In this exercise we look among 12 crystals of three elements for one with a transverse speed of sound of 1.840 km/s, within 0.100 km/s. The transverse speed of sound is calculated for one candidate at a time with PET-OMAD-S in UPET.

From earlier calculations we know the mean nearest-neighbour distance of each candidate, and these values are collected in the table that follows.

| candidate | mean nearest-neighbour distance (Å) |
|---|---|
| TaVSe5 (P-1) | 2.44 |
| Si5PbN8 (Pm) | 1.77 |
| Nb2PbO6 (P-31m) | 2.05 |
| Zn3CdO4 (Pm-3m) | 2.20 |
| Al4As3N (P-43m) | 2.16 |
| TaNbP2 (P4/mmm) | 2.51 |
| WMo3Si8 (Immm) | 2.59 |
| Al2AsP (P2_13) | 2.37 |
| RbAg3Cl4 (Pm-3m) | 2.86 |
| Sn3TeSe2 (P2/m) | 3.01 |
| NbSiC2 (R3m) | 1.95 |
| MgPtPb (Imma) | 2.76 |

For crystals of three elements, earlier results suggest that a larger mean nearest-neighbour distance mostly goes with a lower transverse speed of sound. This trend helps us decide which candidate to try next.

We start with TaVSe5, whose transverse speed of sound comes out as 2.277 km/s. Since we are above the target, the next candidate should have a larger mean nearest-neighbour distance. We choose WMo3Si8, whose mean nearest-neighbour distance is 2.59 Å, and get 4.720 km/s. Contrary to the rule of thumb, WMo3Si8 takes us further from the target. Clearly the mean nearest-neighbour distance does not decide everything, and the search goes on. Since we are above the target, the next candidate should have a larger mean nearest-neighbour distance. We choose Sn3TeSe2, whose mean nearest-neighbour distance is 3.01 Å, and get 1.858 km/s. That makes this crystal the one sought, and no further candidates need to be checked.